## Choosing among crystals of space group P3m1 to match a set minimum optical phonon frequency

This page records a search among 11 crystals of space group P3m1 for a minimum optical phonon frequency of 83.44 cm⁻¹, with a tolerance of 2.00 cm⁻¹. Each candidate is calculated in turn with PET-OMat-S in UPET.

The table below lists the bulk modulus for each candidate, taken from earlier calculations.

\begin{tabular}{lr}
\hline
candidate & bulk modulus (GPa) \\
\hline
Mg4Te2SeS & 39.5 \\
InAgAuPd & 87.8 \\
CdCo2O3 & 112.3 \\
Cr4MoAs4C & 164.7 \\
Al4Ir2Ru2Mo & 158.2 \\
Zn5CdSe2S4 & 60.6 \\
Zn2Be2Te2SeS & 54.7 \\
Al3In3As5P & 58.0 \\
CoCuAg & 129.2 \\
TiVMoN3 & 288.4 \\
SiGe2 & 66.7 \\
\hline
\end{tabular}

Among crystals of space group P3m1, a higher bulk modulus has mostly gone with a higher minimum optical phonon frequency in earlier results. We use this to choose the next candidate. For Zn2Be2Te2SeS, the first candidate, the calculated minimum optical phonon frequency is 37.44 cm⁻¹. Since the value is too low, a crystal with a higher bulk modulus comes next. That is Cr4MoAs4C, at 164.7 GPa, and it yields 83.47 cm⁻¹. This is the crystal in question, found after two runs.